For Sb2TeSe2 (R-3m), we search for the biaxial strain in the (0001) plane that brings the volume per atom to 28.353 Å³, accepting any result within 0.050 Å³. All runs use PBE+D3(BJ) in VASP. Runs are available at -2, -1, 0, +1 and +2 % and at no other settings.

A first calculation at 0 % returns 27.862 Å³. The value obtained so far is too low. Since stretching a crystal usually gives it more volume, the next run uses +1 %, which gives 28.104 Å³. Drawing a straight line through the last two points puts the target near +2.0 %. We run the closest available setting, +2 %, and obtain 28.342 Å³. That is within the tolerance, and the search stops here, after three runs in total.

All runs discussed so far are collected in the following table, in the order they were carried out.

| strain (%) | volume per atom (Å³) |
|---|---|
| 0 | 27.862 |
| 1 | 28.104 |
| 2 | 28.342 |